Worked example: the pressure at which GaAs (zinc blende) reaches a given Young's modulus

Worked exercise: using PBEsol in Quantum ESPRESSO 7.5, determine the pressure for which the Young's modulus of GaAs (zinc blende) equals 117.19 GPa to within 0.50 GPa. Only the settings 0, 1.5, 3 and 6 GPa can be computed. Intermediate values are not available.

At 0 GPa the calculation gives 107.20 GPa. With the first run made at a limit of the range and its value too low, settings on only one side are left for consideration. 3 GPa is selected next. The result is 113.07 GPa. From a linear estimate, about 5.1 GPa should hit the target. The closest available setting is 6 GPa, and its result is 117.44 GPa. The value is now close enough to 117.19 GPa, and no further runs are needed.

All of the calculations discussed so far are summarised below, in the order in which they were made.

| pressure (GPa) | Young's modulus (GPa) |
|---|---|
| 0 | 107.20 |
| 3 | 113.07 |
| 6 | 117.44 |